Among 16 point defects in crystals that contain mercury, the search looks for one with a maximum gap near the Fermi level of 0.839 eV (within 0.020 eV). Each candidate is calculated separately with PBEsol in VASP 6.6.1. Earlier calculations give the distance to the site's neighbours for every candidate, as shown in the following table.

| candidate | crystal structure | defect | mean distance to neighbours (Å) |
|---|---|---|---|
| Zn5HgSe6 | Pm | 8.33% Cl | 2.6312 |
| HgTe | P3_121 | Se-doped, cell of 24 atoms | 2.8122 |
| Na4HgP2 | R-3m | Se-doped, cell of 28 atoms | 2.5405 |
| Zn3HgTe4 | Amm2 | 12.5% Sb | 2.6326 |
| CaHgSO | P6_3mc | Sc-doped, +1.6% biaxial strain in the (0001) plane, cell of 32 atoms | 2.0378 |
| MgZn3Hg2Te6 | Cm | 8.33% As | 2.5292 |
| Ga2HgSe4 | I-4 | Al-doped, cell of 35 atoms | 2.4151 |
| K2Hg3Ge2S8 | C2 | 12.5% Cl | 2.2773 |
| Zn5HgSe3S3 | P3m1 | Cu-doped, cell of 36 atoms | 2.3702 |
| Cd3HgS4 | P-43m | Au-doped, cell of 32 atoms | 2.4451 |
| MgHgS2 | R3m | Al-doped, +1.5% biaxial strain in the (0001) plane, cell of 28 atoms | 2.2851 |
| ZnHgSeS | P3m1 | Bi-doped, cell of 36 atoms | 2.7876 |
| Cu2HgBr4 | I-42m | Ag-doped, cell of 35 atoms | 2.6350 |
| Cd3HgSeS3 | R3m | Bi-doped, cell of 32 atoms | 2.7392 |
| HgAl2Se4 | C2 | 25% Sn, +3% biaxial strain in the (110) plane | 2.6961 |
| MgHgTe2 | R3m | Na-doped, cell of 28 atoms | 2.9504 |

Within point defects in crystals that contain mercury, previous results show an opposite trend between the two properties: as the distance to the site's neighbours increases, the maximum gap near the Fermi level mostly decreases. The next candidate is chosen with this in mind. The search begins with Se-doped Na4HgP2, which gives 0.739 eV. To bring the result up, the search picks a crystal with a smaller distance to the site's neighbours: Au-doped Cd3HgS4 (2.4451 Å). It gives 0.248 eV. Against the rule of thumb, the result moved away from the target with Au-doped Cd3HgS4. The distance to the site's neighbours does not account for everything, so the search goes on. To bring the result up, the search picks a crystal with a smaller distance to the site's neighbours: K2Hg3Ge2S8 with 12.5% Cl (2.2773 Å). It gives 0.841 eV. This crystal fits the search, and no further candidates are needed.